### ZrHfCo4Si4 (Cmmm): mean nearest-neighbour distance against strain along [010] under uniaxial stress

Goal: the strain along [010] under uniaxial stress where ZrHfCo4Si4 (Cmmm)'s mean nearest-neighbour distance comes to 2.3759 Å, within 0.0006 Å. Calculations are done with MACE-MPA-0 in MACE 0.3.16. The available settings are -3, -1.5, 0, +1.5 and +3 %, and no others.

At 0 %, the first run gives 2.3729 Å.

So far the value is too low. Since stretching a crystal usually moves its atoms apart, we move to +1.5 %. The result is 2.3761 Å.

The result is close enough to 2.3759 Å. The search ends after two runs.